At which share of As replaced by P does Al2SbAs (P-4m2) attain a mean nearest-neighbour distance of 2.477 Å, to within 0.003 Å? This was determined from r2SCAN+D3(BJ) calculations performed with VASP. Calculations are available only at the following settings: 0, 25, 50, 75 and 100 %.

The search started at 0 % with a result of 2.524 Å.

Since the initial calculation was performed at the extreme setting and already exceeded the target, the search could continue in one direction only. The setting 50 % was examined next and yielded 2.479 Å.

The search concludes at 50 %, whose value of 2.479 Å meets the target.